### Finding the share of In replaced by Sc that gives InN (rock salt) a chosen transverse speed of sound

The question here is at which share of In replaced by Sc the transverse speed of sound of InN (rock salt) reaches 4.51 km/s, within 0.20 km/s. We answer it with MS2 calculations in VASP. The available settings are limited to 0, 25, 50, 75 and 100 %.

Starting at 25 %, the result is 3.80 km/s.

Too low so far. To see which way the value moves, we make a second run at 0 %, which gives 3.39 km/s.

A linear estimate from the last two runs points to about 68 %. The nearest setting we can use is 75 %, and it gives 5.21 km/s.

A straight line through the last two runs reaches the target at about 46 %. The nearest setting available is 50 %, which gives 4.39 km/s.

This lies within the tolerance around the target of 4.51 km/s, and the search stops after four runs.